This study searches for the biaxial strain in the (0001) plane that brings the density of states near the Fermi level of NbPI (P-6m2) to 0.905 states/eV per atom, to within 0.009 states/eV per atom, using r2SCAN+rVV10 calculations in VASP. The geometries of the crystals come from an earlier relaxation with PBE+D3(BJ). Runs can be performed at 0, +0.5, +1 and +1.5 %, and at no settings in between.

Starting from 0 %, the first result is 0.841 states/eV per atom. The opening run sat at one end of the available settings, and the value it produced was too low. The remaining candidates all lie on one side, so +0.5 % comes next. Its result is 0.910 states/eV per atom. Since this falls within the tolerance, the search is finished. Interpolation between the calculated runs gives about +0.464 % as the setting for exactly 0.905 states/eV per atom.